Among 13 bismuth-doped crystals, the task is to identify a crystal whose substitution energy equals 1.94 eV within 0.20 eV. Each candidate in turn is calculated with r2SCAN+D3(BJ) in the unnamed plane-wave code. For each candidate, the change in volume per atom is already known from earlier calculations. These values are listed below.

| candidate | crystal structure | defect | change in volume (%) |
|---|---|---|---|
| Si3SnO8 | Immm | Bi-doped, cell of 48 atoms | 2.00 |
| NbSe2 | P6_3/mmc | Bi-doped, cell of 54 atoms | 0.04 |
| SbTe | P-3m1 | Bi-doped, cell of 48 atoms | 0.37 |
| Sb2Te2Se | R-3m | Bi-doped, cell of 35 atoms | 0.53 |
| W2Mo2Te7Se | Pm | Bi-doped, cell of 24 atoms | −1.12 |
| Cu2ZnSnS4 | I-4 | Bi-doped, cell of 32 atoms | 2.76 |
| W2Mo2Te5Se3 | Pm | Bi-doped, cell of 24 atoms | −0.44 |
| HfSe2 | CdI2 type | Bi-doped, cell of 27 atoms | 0.93 |
| Ta2W2TeS7 | P3m1 | Bi-doped, cell of 36 atoms | 0.44 |
| WMoSeS3 | P3m1 | Bi-doped, cell of 24 atoms | 5.47 |
| Nb2Sn2SeS7 | P3m1 | Bi-doped, cell of 36 atoms | 3.01 |
| VPt3S8 | P-3m1 | Bi-doped, cell of 36 atoms | 3.82 |
| CuInS2 | I-42d | Bi-doped, cell of 32 atoms | 3.91 |

Earlier results for bismuth-doped crystals indicate that a larger change in volume per atom mostly goes together with a higher substitution energy. The choice of candidates was based on this.

The first calculation is made for Bi-doped W2Mo2Te7Se and gives 1.14 eV. This is too low, so a crystal with a larger change in volume per atom is tried next: Bi-doped W2Mo2Te5Se3, whose change in volume per atom is −0.44 %. It gives 1.23 eV. By a linear estimate from the last two runs, the target lies at a change in volume per atom of about 4.92 %. The calculation for the nearest remaining candidate, Bi-doped WMoSeS3 with 5.47 %, gives 6.00 eV. The last two results define a straight line that reaches the target at a change in volume per atom of about 0.44 %. Of the candidates not yet calculated, Bi-doped Ta2W2TeS7 (0.44 %) is closest, and its result is 2.48 eV. A straight line through the last two results puts the target at a change in volume per atom of about −0.33 %. Of the remaining candidates, Bi-doped NbSe2 comes nearest, with 0.04 %, and it gives 1.87 eV. This value meets the target within the tolerance, so this crystal is the one being looked for.